Ba2TiSnO6 (Pmm2): biaxial strain in the (001) plane for a specified volume per atom

At which biaxial strain in the (001) plane does Ba2TiSnO6 (Pmm2) have a volume per atom of 14.00 Å³, within 0.02 Å³? This is determined with MACE-MPA-0 calculations in MACE 0.3.16. Permitted settings for the runs are -1.5, -0.75, 0, +0.75 and +1.5 %. Intermediate values are not available.

At +0.75 %, the result is 14.12 Å³. The value is too high. Since stretching a crystal usually gives it more volume, the next run uses 0 %, which gives 14.00 Å³. This is close enough to 14.00 Å³. The search is complete.